Calculations in UPET 0.3.1 with PET-OMat-S give the formation energy of one candidate at a time. The search covers 10 crystals that contain indium. The target is -0.2956 eV/atom, within 0.0090 eV/atom. We start from earlier calculations. They give the following mean nearest-neighbour distance for the candidates.

| candidate | structure | mean nearest-neighbour distance (Å) |
|---|---|---|
| GaIn2Te3 | C2/m | 3.066 |
| In5As2P3 | Cm | 2.599 |
| Al5In2Sb2As5 | R3m | 2.525 |
| Y2In3BP6 | Cm | 2.410 |
| InCu2BiSb2 | R3m | 2.749 |
| Al2GaIn3N6 | P3m1 | 1.995 |
| In3AsP2 | Cc | 2.596 |
| In3AsP2 | C222_1 | 2.599 |
| AlIn2SbN2 | P3m1 | 2.172 |
| Sc6Al3GaIn2N12 | P-1 | 2.169 |

The choice is guided by earlier results. In crystals that contain indium, a larger mean nearest-neighbour distance mostly comes with a higher formation energy.

1. The first candidate is InCu2BiSb2. Its formation energy comes out at 0.0696 eV/atom.
2. The value is above the target. Next is Y2In3BP6, with a smaller mean nearest-neighbour distance of 2.410 Å. It gives -0.3898 eV/atom.
3. The linear estimate is a mean nearest-neighbour distance of about 2.480 Å. Nearest among the rest is Al5In2Sb2As5, with 2.525 Å. Its result is -0.2969 eV/atom.

The search ends with Al5In2Sb2As5. Its value of -0.2969 eV/atom lies within the tolerance. Total: three runs.